The aim is to find the share of Ge replaced by Si at which PdPtGe (Pm) has a density of 12.397 g/cm³, to within 0.040 g/cm³. Calculations were carried out with PET-OMat-S in UPET. Calculations are available only at 0, 33.3, 66.7 and 100 %.

At 33.3 %, the initial calculation yields 12.884 g/cm³. This is above the target. Since a single run does not show which direction to take, a second run is made at 0 %, giving 13.178 g/cm³.

A straight line through the last two runs reaches the target at about 88 %. The nearest available setting, 100 %, gives 12.418 g/cm³. This agrees with the target of 12.397 g/cm³ within the tolerance, and the search ends after three runs.